# The mean nearest-neighbour distance of NaZrTiBiO6 (Cm) as a function of the biaxial strain in the (010) plane

For NaZrTiBiO6 (Cm), we look for the biaxial strain in the (010) plane that brings the mean nearest-neighbour distance to 1.9851 Å, allowing a tolerance of 0.0007 Å. Each run is a PBE calculation in VASP 6.6.1. Only the following settings can be computed: 0, +0.8, +1.6 and +2.4 %.

A first run at +2.4 % gives a value of 1.9944 Å. We know that stretching a crystal usually moves its atoms apart. With the current value too high, this points to +1.6 % as the next setting, and the run there gives 1.9905 Å. Fitting a straight line to the last two points, we expect the target at roughly +0.49 %. The closest available choice, +0.8 %, yields 1.9866 Å. The direction was right, but the target is not yet reached. Going on to 0 %, we obtain 1.9833 Å. The search ends without a matching setting. The settings 0 % and +0.8 % are neighbours, and the target of 1.9851 Å lies between their results, but neither result falls within the tolerance. The closer of the two is +0.8 %, with 1.9866 Å. A straight line between the two results would reach the target at about +0.44 %.